The aim is to find the pressure for which ZrNbV2Si4 (Pmm2) has a lattice parameter c of 4.56 Å, with a tolerance of 0.01 Å. Each run is a calculation with PBEsol in VASP. Results can be looked up for the settings 0, 4, 8 and 12 GPa, but not for any intermediate setting.

We start at 0 GPa, which gives 4.67 Å.

At this point the result is too high. It is known that pressure usually shortens the lattice parameters. The search therefore continues with 8 GPa, and the value becomes 4.56 Å. That is close enough to the target of 4.56 Å, and the search ends after two runs.